## Finding the pressure that sets the mean nearest-neighbour distance of GeSnC14 (P-4m2)

For GeSnC14 (P-4m2) we seek the pressure that brings its mean nearest-neighbour distance to 1.662 Å, allowing a tolerance of 0.001 Å. The calculations are run with PET-OMAD-S in UPET 0.3.1. The calculations can be carried out only at the following settings: 0, 4, 8 and 16 GPa.

The opening run is made at 4 GPa, and it returns 1.655 Å. It is known that pressure usually brings the atoms closer together. With the present result too low, that points us towards 0 GPa, and the calculation there gives 1.662 Å. This is within the tolerance, so the search stops here.